The biaxial strain in the (001) plane that gives Hf2CoPt3Si4 (P-4m2) a chosen density

For Hf2CoPt3Si4 (P-4m2), the aim is to locate the biaxial strain in the (001) plane at which the density equals 12.018 g/cm³ within 0.030 g/cm³. The runs below were done with MACE-MPA-0 in MACE 0.3.16. Calculations for this entry are available only at 0, +1.5, +3 and +4.5 %.

Starting at 0 %, the calculation gives 12.215 g/cm³.
The value so far is too high, and since stretching a crystal usually lowers its density, the next setting to try is +3 %, which gives 11.838 g/cm³.
Taking a straight line through the previous two runs, the target falls at about +1.6 %, and the closest setting that can be used, +1.5 %, produces 12.021 g/cm³.
The result lies within the allowed deviation from the target, so the search ends after three runs.